### NiWO4 (P2/c): strain along [100] under uniaxial stress needed for a given density

The strain along [100] under uniaxial stress is sought at which the density of NiWO4 (P2/c) comes to 7.489 g/cm³, to within 0.004 g/cm³. Runs use SevenNet-l3i5 with SevenNet. The answer is limited to the computed settings, which are 0, +1, +2 and +3 %.

At 0 %, the starting point, the result is 7.548 g/cm³. The value so far is too high. Since stretching a crystal usually lowers its density, the next run uses +2 %, which gives 7.488 g/cm³.

The result lies within the tolerance, and the search stops here. Exactly 7.489 g/cm³ would lie at about +1.97 %, interpolated between the runs.